### Determination of the strain along [1-100] under uniaxial stress that yields a target volume per atom in AsI3 (R-3)

The target is a volume per atom of 37.09 Å³ for AsI3 (R-3), within 0.03 Å³. The corresponding strain along [1-100] under uniaxial stress is located by a sequence of rev-vdW-DF2 calculations in VASP. Runs can be performed at -1.6, -0.8, 0, +0.8 and +1.6 % and at no other settings.

At -0.8 %, the first calculation yields 36.62 Å³. The current value is too low. It is known that stretching a crystal usually gives it more volume. The search therefore moves to 0 %, which yields 36.79 Å³. A linear estimate from the last two runs gives about +1.41 %. Since +1.6 % is the nearest available setting, it is used next, yielding 37.10 Å³. The target, 37.09 Å³, is thus reached within the tolerance after three runs.